For NbMoN2 (R-3m), we look for the pressure that brings the volume per atom to 10.098 Å³, allowing a tolerance of 0.020 Å³. Each run is an r2SCAN calculation in VASP 6.6.1. Keep in mind that runs are possible at 0, 3, 6, 9 and 12 GPa and at no other settings.

Our starting point is 3 GPa. There the result is 10.347 Å³. The result is too high. Physics helps with the next choice here: pressure lowers the volume per atom. Following this, we move to 9 GPa, which gives 10.175 Å³.

Fitting a straight line to the last two points, we expect the target at roughly 11.7 GPa. The closest available choice, 12 GPa, yields 10.094 Å³. This is within the tolerance, so the search ends here.